The aim was to find the pressure at which the lattice parameter c of BaClF (P4/nmm) reached 7.08 Å, within 0.01 Å. This was answered with PBEsol+D3 calculations in SIESTA. Only the settings 0, 0.5, 1 and 2 GPa were available for the runs.

The run at 0.5 GPa came first and gave 7.14 Å. Because pressure usually shortens the lattice parameters and the value so far was too high, the setting 1 GPa was tried next. It gave 7.12 Å. A straight line through the last two runs reached the target at about 2.00 GPa. The nearest setting available, 2 GPa, gave 7.08 Å. With this the target was reached within the tolerance. The search took three runs in total.